# Finding the strain along [0001] under uniaxial stress that gives TiVCN (R3m) a wanted Fermi velocity

For TiVCN (R3m) I look for the strain along [0001] under uniaxial stress that brings the Fermi velocity to 4.38 ×10⁵ m/s within 0.01 ×10⁵ m/s. The runs are PBEsol calculations done in CP2K. Only the settings -1.2, 0, +1.2 and +2.4 % are open to calculation.

A first calculation at 0 % yields 4.43 ×10⁵ m/s. The value is above the target. A single run does not tell me the direction, so I try +2.4 % next and get 4.32 ×10⁵ m/s. The linear estimate through the last two points is +1.1 %. Taking the nearest available setting, +1.2 %, I obtain 4.38 ×10⁵ m/s. With this value inside the tolerance, the search is complete after three runs.